The task: find the biaxial strain in the (001) plane at which CuBSe2 (I-42d) has a volume per atom of 17.122 Å³, to within 0.010 Å³. Each run is an r2SCAN calculation in the unnamed code. The choice is limited to 0, +0.5, +1 and +1.5 %, the only settings at which runs can be made.

The search begins at +1 %, which gives 17.049 Å³. So far the result is too low. We know that stretching a crystal usually gives it more volume, so we move to +1.5 % and get 17.123 Å³.

This meets the target within the tolerance, and the search ends. Between the runs, exactly 17.122 Å³ would lie at about +1.493 %, by interpolation.